Selecting one of the crystals of space group C2/m by its formation energy

Which of 13 crystals of space group C2/m has a formation energy of −1.21 eV/atom, within 0.08 eV/atom? The formation energy is calculated for one candidate at a time, with LDA in SIESTA.

The table lists the candidates with their mean nearest-neighbour distance. The values come from earlier calculations.

| candidate | mean nearest-neighbour distance (Å) |
|---|---|
| TaNbP2 | 2.4260 |
| W2Se3S | 2.4606 |
| YSc3In2P5N | 2.4638 |
| TiTaAl6 | 2.6696 |
| Hf3SiSe8 | 2.5480 |
| NbMoS4 | 2.4062 |
| Ti4CN3 | 2.0944 |
| ZrTi3N4 | 2.0870 |
| Zr5TiN6 | 2.2140 |
| Sn2Pb3S5 | 2.8788 |
| ZrRu3N4 | 2.0952 |
| VO2 | 1.7980 |
| Cu2AuSn3 | 2.6143 |

In crystals of space group C2/m, the mean nearest-neighbour distance and the formation energy mostly rise together, as earlier results show. Those with a larger mean nearest-neighbour distance thus tend to have a higher formation energy. This guided the search.

The search begins with Sn2Pb3S5, which gives −0.67 eV/atom. The result is above the target. So the next candidate has a smaller mean nearest-neighbour distance: Cu2AuSn3, at 2.6143 Å. It gives −0.02 eV/atom. The result for Cu2AuSn3 goes against the rule of thumb. It lies further from the target. Factors other than the mean nearest-neighbour distance matter as well. The search goes on. Since the value is too high, we pick Zr5TiN6 with its smaller mean nearest-neighbour distance (2.2140 Å) and obtain −2.41 eV/atom. By a linear estimate, the target lies at a mean nearest-neighbour distance of about 2.4150 Å. The nearest candidate left is NbMoS4 (2.4062 Å). It gives −1.23 eV/atom. This crystal is therefore the one sought.